To identify, among 11 crystals that contain tellurium, a crystal with a density of states near the Fermi level of 0.52 states/eV per atom to within 0.03 states/eV per atom, LDA+SOC calculations in GPAW are carried out for one candidate after another. All structures had been relaxed beforehand at the r2SCAN+D3(BJ) level.

The table below gives the mean atomic mass of each candidate, which is known in advance.

| candidate | structure | mean atomic mass (u) |
|---|---|---|
| TaNbTe2S2 | P3m1 | 98.86 |
| NbGaTe2Se2 | P-6m2 | 95.96 |
| TaMoTe2S2 | P3m1 | 99.37 |
| NbRhTe2Se2 | Pm | 101.49 |
| TaReTe2S2 | P3m1 | 114.41 |
| TaTe2 | C2/m | 145.38 |
| PtTe2 | CdI2 type | 150.09 |
| In2Te3 | R-3m | 122.49 |
| ScNbTe2Se2 | P-6m2 | 91.83 |
| NbInTe2Se2 | P-6m2 | 103.48 |
| NbAlTe2Se2 | P-6m2 | 88.84 |

In earlier results for crystals that contain tellurium, the mean atomic masses and densities of states near the Fermi level have mostly moved in opposite directions, a higher mean atomic mass usually meaning a lower density of states near the Fermi level. The selection follows this pattern.

For NbRhTe2Se2, the first crystal calculated, the density of states near the Fermi level is 0.20 states/eV per atom.

The value lies below the target, and NbAlTe2Se2, whose mean atomic mass of 88.84 u is lower, is tried next. The result is 1.08 states/eV per atom.

A linear estimate places the target at a mean atomic mass of about 96.89 u, and the remaining candidate nearest to it is NbGaTe2Se2, whose mean atomic mass is 95.96 u. Its result is 1.10 states/eV per atom.

With NbGaTe2Se2, the value has moved in the wrong direction, so factors other than the mean atomic mass must play a part. The search goes on. As the result exceeds the target, the next candidate should have a higher mean atomic mass. TaMoTe2S2, with 99.37 u, yields 0.50 states/eV per atom.

This is the crystal that was looked for, and no further candidates need be examined.